This report tracks a search among 9 crystals of four elements for a Young's modulus of 27 GPa within 5 GPa, using SevenNet-0 in SevenNet 0.13.0, one candidate per run.

Known volume per atom of the candidates, from earlier calculations:

```
candidate           volume per atom (Å³)
ZnCdSiO4 (Imma)                    11.41
AlGaCdSe4 (I-4)                    26.91
Mg4Te2SeS (Pm)                     29.35
Sr2CuTeO6 (I4/m)                   13.05
NiRuSiGe (P2_1/m)                  13.77
K2NiAgF6 (Fm-3m)                   15.17
Ag2HgGeSe4 (I-42m)                 27.72
HfTi2TaO8 (C2/m)                   11.61
LaGa2Ag3O6 (C2/m)                  14.58
```

Earlier results for crystals of four elements show that those with a larger volume per atom mostly have a lower Young's modulus. This guides the choice.

The first candidate is LaGa2Ag3O6, with a Young's modulus of 91 GPa.

Too high. We move to a larger volume per atom and take Ag2HgGeSe4 (27.72 Å³), which gives 25 GPa.

That matches the target of 27 GPa, so this crystal is the one sought. The search ends after two runs.